# Locating a prescribed effective hole mass within crystals that contain oxygen

Which of 8 crystals that contain oxygen has an effective hole mass of 1.936 mₑ, within 0.060 mₑ? The effective hole mass is calculated with RPBE in Quantum ESPRESSO, one candidate at a time. The crystal structures were relaxed beforehand with r2SCAN. From earlier calculations, the band gap is known for each candidate. The values are:

```
candidate    structure  band gap (eV)
ZnO           P4_2/mnm           0.98
YTaO4             P2/c           4.17
MgO           P4_2/mnm           3.75
Ba2ZrTiO6        Fm-3m           2.42
BeO           P4_2/mnm           7.46
LaTaO4            P2/c           4.05
SiSn3O8           Immm           1.58
Mg2Zn3Cd3O8         Pm           0.72
```

The choice of the next candidate follows a trend from earlier results for crystals that contain oxygen: where the band gap is larger, the effective hole mass is mostly larger as well.

Run 1: Ba2ZrTiO6, with an effective hole mass of 1.245 mₑ.

The result falls short of the target. Next comes YTaO4, whose band gap is larger at 4.17 eV. Result: 1.968 mₑ.

The search ends with this crystal.